## Adjusting biaxial strain in the (100) plane to reach a target volume per atom for Co2Ni3Pd3Ge8 (Pm)

I want the biaxial strain in the (100) plane that brings the volume per atom of Co2Ni3Pd3Ge8 (Pm) to 14.495 Å³, within 0.010 Å³, and I find it through SevenNet-0 calculations in SevenNet. The available settings are -0.8, 0, +0.8 and +1.6 %. I cannot run the calculation at any other value.

I start at 0 %, which gives 14.562 Å³.

At this point the result was too high. It is known that stretching a crystal usually gives it more volume, so the next run used -0.8 % and gave 14.498 Å³. This result is close enough to the target of 14.495 Å³, and I end the search after two runs.